## Biaxial strain in the (0001) plane needed for a given minimum direct gap in GaBP2 (P3m1)

At what biaxial strain in the (0001) plane does the minimum direct gap of GaBP2 (P3m1) come to 0.922 eV, within a tolerance of 0.010 eV? Calculations with PBEsol in ABINIT 10.8.3 are used to find out. For this question the available runs cover -0.5, 0, +0.5 and +1 % only.

The first run, at 0 %, gives 0.990 eV. The result is above what is sought. To learn which way the setting should change, a second calculation is done at +0.5 %, which gives 0.944 eV. The last step went the right way but not far enough, so the next run is at +1 %, further on, and gives 0.896 eV. Although +0.5 % and +1 % are adjacent settings whose results enclose the target of 0.922 eV, neither falls within the tolerance, so the search finds no match. Of the two, +0.5 % comes closest at 0.944 eV. A linear interpolation between them suggests the target would be reached near +0.73 %.